The task is to find, among 12 crystals of space group P4/mmm, one with a mean nearest-neighbour distance of 2.067 Å, to within 0.030 Å. Each candidate needs its own SevenNet-0 calculation in SevenNet.

The table below lists the mean atomic mass of every candidate, which is already known.

```
candidate	mean atomic mass (u)
Ba3Ti2RuO9	50
HfTa2NbMo4	127
TlPt5Si	173
Na6IBrO2	38
LiHf2GaO6	53
CsNdTi2O6	47
ScH2F	16
LiTi2GaO6	27
Zr3HfO8	48
Ca2VRhO6	33
Ta2Ru9W	121
BaFeCO2	47
```

Among crystals of space group P4/mmm, those with a higher mean atomic mass mostly have a larger mean nearest-neighbour distance in earlier results, and this guides our choice.

For BaFeCO2, the first candidate, you obtain 2.144 Å.

To bring the value down, you take Ca2VRhO6, with a lower mean atomic mass (33 u), and obtain 2.075 Å.

That matches the target of 2.067 Å, and the search ends after two runs.